The task is to find which of 12 crystals of four elements has an effective electron mass of 0.72 mₑ, within 0.03 mₑ. The effective electron mass is calculated with MS2 in VASP 6.6.1, one candidate at a time. The geometry of each crystal comes from an earlier relaxation with r2SCAN, which is a different method from the one used here.

Earlier calculations give the band gap of every candidate. These values are collected in the following table.

| candidate | structure | band gap (eV) |
|---|---|---|
| Lu2YAlO6 | R-3 | 4.156 |
| La2AlInO6 | R-3 | 4.554 |
| YScAlN3 | C2/m | 0.602 |
| RbSn2Sb3O12 | R-3 | 2.164 |
| AlGa2SbAs2 | Cm | 0.958 |
| Zn6Te4SeS | C222 | 1.323 |
| SiGeSn2O8 | I-4 | 2.068 |
| Mg2GeSnS6 | R3 | 1.547 |
| Cs2Sn2Br3Cl3 | Pmm2 | 0.984 |
| Na2TaNbO6 | R3 | 3.037 |
| CsSnIBr2 | P4/mmm | 0.328 |
| BaSrHf2O6 | Imm2 | 4.083 |

The choice is guided by what earlier results show for crystals of four elements: a larger band gap usually comes with a larger effective electron mass.

For AlGa2SbAs2, the first candidate, the calculation gives an effective electron mass of 0.07 mₑ. This is too low, so the next candidate should have a larger band gap: La2AlInO6, with a band gap of 4.554 eV. It gives 0.72 mₑ. This crystal is therefore the one we were looking for.